Search among crystals that contain boron for a specified effective electron mass

From a set of 10 crystals that contain boron, a crystal with an effective electron mass of 0.194 mₑ (tolerance 0.020 mₑ) is sought. The calculations are carried out with PBE in GPAW, for one candidate at a time. For each candidate, the minimum direct gap is available from earlier work and appears in the table below.

| candidate | structure | minimum direct gap (eV) |
|---|---|---|
| AlB3N4 | P3m1 | 4.892 |
| KBH4 | F-43m | 6.400 |
| ScIn2BN4 | Pm | 0.982 |
| Ba2HgB2O6 | R-3m | 1.555 |
| Al2In3BN6 | Cm | 1.007 |
| AlB2N3 | I-4m2 | 3.564 |
| BaLiB3S6 | Cc | 2.901 |
| BAs | zinc blende | 3.262 |
| CaPbB4C4 | I422 | 1.141 |
| Al3InB2N6 | P3m1 | 1.021 |

For crystals that contain boron, previous results show a tendency for the effective electron mass to be larger where the minimum direct gap is larger. This is used to guide the search.

KBH4 is taken as the starting candidate, and its effective electron mass is found to be 0.570 mₑ. Too high, so AlB2N3 is tried next, with a smaller minimum direct gap of 3.564 eV. Its result is 0.438 mₑ. That is too high, so the next candidate has a smaller minimum direct gap: BaLiB3S6, at 2.901 eV. It gives 1.496 mₑ. The result for BaLiB3S6 runs against the expected trend, moving away from the target. The minimum direct gap therefore offers only partial guidance, and the search continues. With the value too high, ScIn2BN4 is chosen next for its smaller minimum direct gap of 0.982 eV. The calculation returns 0.195 mₑ. With this result inside the tolerance, the crystal sought has been found after four runs.